At what biaxial strain in the (0001) plane does the strain normal to the plane of GaInSeS (P3m1) reach 0.87 %, within 0.10 %? Calculations with MACE-MPA-0+D3(BJ) in MACE 0.3.16 are used to answer this. Calculations are available only at -2.4, -1.2, +1.2 and +2.4 %.

The search begins at -1.2 %, with a result of 0.48 %. It is known that a crystal that is stretched in a plane usually gets thinner across it. With the value so far too low, the search moves to -2.4 %, which yields 0.94 %. The target is reached at -2.4 %, where the value is 0.94 %. In total, two runs were made.